The target is an isotopically pure lattice thermal conductivity at 300 K of 72 W/(m K), within 3 W/(m K), and the candidates are 11 crystals that contain oxygen. Calculations with PET-MAD-S 1.6+D3(BJ) in UPET are run for one candidate after another. The search is guided by the mean atomic mass, which is known for each candidate and listed here.

| candidate | structure | mean atomic mass (u) |
|---|---|---|
| Ba2TiSnO6 | Fm-3m | 53.72 |
| ZnO | rock salt | 40.69 |
| NaCoO2 | R-3m | 28.48 |
| HfSiSn2O8 | Cmmm | 47.67 |
| HfSiO4 | I4_1/amd | 45.10 |
| SiGeSn2O8 | Cmmm | 38.84 |
| Zn2CdO3 | Imm2 | 48.53 |
| AlInO3 | R32 | 37.96 |
| ZnO | zinc blende | 40.69 |
| SiO2 | rutile | 20.03 |
| MgO | rock salt | 20.15 |

In earlier results for crystals that contain oxygen, the isotopically pure lattice thermal conductivity at 300 K mostly falls as the mean atomic mass rises, so that a higher mean atomic mass goes with a lower isotopically pure lattice thermal conductivity at 300 K. The candidates are chosen accordingly.

Starting with SiO2, the calculated isotopically pure lattice thermal conductivity at 300 K is 81 W/(m K).

Since the value is too high, a candidate with a higher mean atomic mass is chosen next. This is MgO, whose mean atomic mass is 20.15 u, and its result is 73 W/(m K).

This crystal is the one that was looked for, so the search ends here.